Target in-plane stress for BaAg2GeSe3S (Cm) through adjustment of the biaxial strain in the (010) plane

This section describes a search: at which biaxial strain in the (010) plane does the in-plane stress of BaAg2GeSe3S (Cm) come to -0.6 GPa, within 0.1 GPa? The calculations were done with PBEsol, using VASP 6.6.1. We can run the calculation at -1.5, -0.75, +0.75 and +1.5 %, and at no other setting.

We start at -1.5 % and obtain -1.1 GPa.

The result so far is too low, and more stretching needs more tensile stress. On that basis the search continues with +0.75 %, which returns 0.5 GPa.

The last two points, joined by a straight line, suggest about -0.80 %. We take the nearest available setting, -0.75 %, which gives -0.6 GPa.

This meets the target of -0.6 GPa within the tolerance, so no further runs are needed.

All runs from this section are summarised below, listed in the order in which they were done.

| strain (%) | in-plane stress (GPa) |
|---|---|
| -1.5 | -1.1 |
| 0.75 | 0.5 |
| -0.75 | -0.6 |